At which biaxial strain in the (001) plane does the band gap of Sc2AlInN4 (Pmm2) reach 1.00 eV, within 0.01 eV? Calculations with PBEsol in Quantum ESPRESSO 7.5 answer this. We can compute the crystal only at -2.4, -1.6, -0.8 and 0 %.

At -1.6 %, the calculation returns 1.09 eV. This exceeds the target. A second setting, -0.8 %, tells us more: it gives 1.15 eV. A linear estimate places the target around -2.80 %. We take the nearest setting, -2.4 %, and obtain 1.00 eV. This one is within the tolerance, and the search finishes.

The following table collects each calculation from the text, in the sequence in which it ran.

| strain (%) | band gap (eV) |
|---|---|
| -1.6 | 1.09 |
| -0.8 | 1.15 |
| -2.4 | 1.00 |